The target is a band gap of 1.3 eV for CdO (wurtzite), within 0.2 eV, and the variable to adjust is the share of Cd replaced by Mg. Each run was a calculation with r2SCAN in VASP. Prior to the calculations reported here, each structure was relaxed with PBEsol. Because the available runs cover just 0, 25, 50, 75 and 100 %, the question can only be answered to the resolution of these settings.

Starting at 100 % gives a value of 4.2 eV. The first run used the setting at one end of the available range, and the value it gave was too high. This meant that only the settings on one side of it were left to try, so the next run used 75 %, which gave 1.7 eV. This is closer but still short of the target, so I moved further in the same direction to 50 %, which gives 1.2 eV. This lies close enough to the target of 1.3 eV, and the search was therefore stopped after three runs.